Films with (110) faces that contain oxygen: search for a given ionisation energy

We searched 14 films with (110) faces that contain oxygen for one with an ionisation energy of 8.7 eV (within 0.1 eV). Candidates were calculated one after another with LDA in Quantum ESPRESSO.

Each candidate's band gap had been calculated earlier. These values are given below.

| candidate | crystal structure | film | band gap (eV) |
|---|---|---|---|
| TiO2(110) | I4_1/amd | 4.0 Å | 1.9 |
| HfSiO4(110) | I4_1/amd | 6.9 Å | 4.3 |
| Ta2O5(110) | Cmmm | 11.0 Å | 2.4 |
| Si4SO7(110) | – | 12 Å, S at the surface | 3.0 |
| MgCd3O4(110) | – | 14 Å, Mg at the surface | 0.4 |
| CdO(110) | – | 14 Å, Cd at the surface | 0.2 |
| ZrSiO4(110) | I4_1/amd | 4.6 Å | 3.9 |
| CsKO(110) | half-Heusler | 11.7 Å | 1.1 |
| MgO(110) | rock salt | 8.8 Å | 2.2 |
| SiO2(110) | C222_1 | 4.3 Å | 5.5 |
| Si4SeO7(110) | – | 12 Å, Se at the surface | 2.4 |
| Cu3AgO2(110) | Cmce | 8.7 Å | 0.3 |
| NbBO4(110) | I4_1/amd | 8.7 Å | 2.8 |
| HfO2(110) | rutile | 6.8 Å | 4.0 |

For films with (110) faces that contain oxygen, earlier results indicated that the ionisation energy is mostly higher where the band gap is larger. The choice was guided by this.

The first candidate was MgO(110), and its ionisation energy came out as 5.0 eV.

The result fell short of the target, so we went to SiO2(110), whose band gap of 5.5 eV is larger. It gave 8.7 eV.

This was the crystal we were looking for, so the search ended after two runs.